## What biaxial strain in the (0001) plane gives ScIn3O6 (R3) the band gap we want?

The aim is to find the biaxial strain in the (0001) plane that gives ScIn3O6 (R3) a band gap of 1.768 eV, within 0.010 eV. This is worked out with a series of calculations using PBE in SIESTA. The choice is limited to the settings that can actually be calculated, namely -0.8, 0, +0.8 and +1.6 %.

To begin with, a run at 0 % gives 1.835 eV. It is too high so far, but one run alone cannot tell us which way to move. A second run at -0.8 % gives 1.899 eV. A linear estimate from the last two runs points to about +0.84 %. The nearest setting we can use is +0.8 %, and it gives 1.764 eV. That does it. At +0.8 %, the result of 1.764 eV meets the target of 1.768 eV, after three runs.